## Biaxial strain in the (001) plane as a control parameter for the strain normal to the plane of ZrNb3 (Cmmm)

For ZrNb3 (Cmmm), the biaxial strain in the (001) plane required to bring the strain normal to the plane to 3.68 %, within 0.30 %, was established by a series of PBEsol calculations with VASP 6.6.1. The available settings are restricted to -2.4, -1.2, +1.2 and +2.4 %.

A first run at +1.2 % gave -1.87 %. The value obtained so far was too low. Since a crystal that is stretched in a plane usually gets thinner across it, the search moved to -2.4 %, which gave 3.53 %. The target of 3.68 % is thus met within the tolerance, and the search was concluded after two runs.